## Finding the share of Si replaced by Ge that gives W2MoSi6 (C222) the wanted formation energy

Using r2SCAN+D3(BJ)-ATM in the unnamed plane-wave code, I search for the share of Si replaced by Ge at which the formation energy of W2MoSi6 (C222) equals -0.1902 eV/atom, within 0.0200 eV/atom. I can only run the calculation at the following settings: 0, 33.3, 50, 83.3 and 100 %.

I begin at 100 %, which gives 0.0901 eV/atom. Since I began at an extreme setting and the value was too high, every remaining candidate lies on one side of it. I therefore move to 50 % and obtain -0.0997 eV/atom. A linear estimate based on the last two runs gives about 26 %. Since 33.3 % is the nearest setting available, I run it and find -0.1776 eV/atom. That is close enough to the target of -0.1902 eV/atom, and I stop after three runs.